We seek the share of Ag replaced by Pt at which Al2AgAu (P-1) attains a mean nearest-neighbour distance of 2.5528 Å, within 0.0040 Å, using PET-OMat-S calculations in UPET 0.3.1. Calculations are, however, available only at 0, 25, 50, 75 and 100 %, so the answer must be drawn from these settings alone.

We begin at 100 %, which gives 2.5449 Å.

At the extreme setting tried first, the value came out too low. This leaves only the settings on one side of it, and of these 75 % is the next to be tried, yielding 2.5548 Å. This falls within the tolerance, and the search concludes after two runs.